A longitudinal speed of sound of 5.488 km/s, within 0.200 km/s, is the target of this search among 11 crystals with the zinc-blende structure. For each candidate, the longitudinal speed of sound is obtained from a separate MACE-MPA-0 calculation in MACE. For each candidate, the volume per atom obtained in earlier calculations is shown below.

| candidate | volume per atom (Å³) |
|---|---|
| GaAs | 23.628 |
| GePb | 32.149 |
| AlAs | 23.375 |
| SnC | 16.069 |
| AlP | 20.676 |
| GaN | 11.680 |
| GaP | 20.883 |
| GaSb | 29.837 |
| InBi | 39.201 |
| SiSn | 27.290 |
| ZnS | 20.209 |

Candidates are selected using a trend found in earlier results for crystals with the zinc-blende structure: those with a larger volume per atom mostly have a lower longitudinal speed of sound.

The first candidate is GaN, for which a longitudinal speed of sound of 6.902 km/s is obtained.

This result is above the target, so a crystal with a larger volume per atom is taken next: SnC, whose volume per atom is 16.069 Å³. It gives 5.420 km/s.

The search ends here, since this crystal reaches the target of 5.488 km/s within the tolerance after two runs.